The aim is to determine the biaxial strain in the (11-20) plane at which the in-plane stress of In3BiO6 (R3) reaches 3.653 GPa to within 0.400 GPa. The question is addressed through calculations with PBEsol in VASP. Runs were possible at -2, -1, +1 and +2 % only, and the discussion below is confined to these settings.

The search begins at +1 %, where the result is 1.849 GPa.

At +2 %, the calculation gives 3.576 GPa. This setting was selected because the preceding value was too low and because more stretching needs more tensile stress. The deviation from the target is within the tolerance. The search is accordingly complete after two runs.